Setting the band gap of NaMnH3 (cubic perovskite) through the biaxial strain in the (111) plane

Which biaxial strain in the (111) plane brings the band gap of NaMnH3 (cubic perovskite) to 0.151 eV within 0.007 eV? PBEsol runs in VASP decide it. Only -1.5, -0.75, 0, +0.75 and +1.5 % are available as settings.

First run at 0 %: 0.257 eV. Too high. A second run at +0.75 % shows which way to go. It gives 0.276 eV. The last step moved away from the target, so −1.5 %, on the other side, is tried. It gives 0.153 eV. This lies within tolerance. No further runs are needed.